# Finding the share of Ga replaced by In at which GaSb (zinc blende) reaches a set density

Goal: a density of 5.657 g/cm³ for GaSb (zinc blende), within 0.002 g/cm³, by adjusting the share of Ga replaced by In. All runs use PBEsol in VASP. Calculations can be run at 0, 25, 50, 75 and 100 %, but not at values in between or beyond these.

Starting at 100 %, I get 5.661 g/cm³. Because the first run, at the end of the range, gave a value that was too high, I could only move in one direction. I chose 50 % and obtained 5.630 g/cm³. Since the target falls between the values at 50 % and 100 %, I try 75 % next and get 5.652 g/cm³. This search found no setting within the tolerance. The target, 5.657 g/cm³, lies between the results of the neighbours 75 % and 100 %. I keep 100 % as the closest, with 5.661 g/cm³, and a linear estimate between the two gives about 89 %.